The aim is to find the strain along [11-20] under uniaxial stress at which Si3GeSnC3 (P3m1) has a uniaxial stress of 3.375 GPa, within 0.300 GPa. The uniaxial stress is calculated with PBE+D3(BJ) in CP2K. The available settings are limited to -1.6, -0.8, +0.8 and +1.6 %.

The search begins at +0.8 %, with a result of 1.708 GPa.

So far the value is too low. The next setting, +1.6 %, is chosen on the side indicated by the fact that more stretching needs more tensile stress, and it gives 3.431 GPa.

This run is within the tolerance, and the search concludes after two runs.

Interpolation between the runs places exactly 3.375 GPa at about +1.574 %.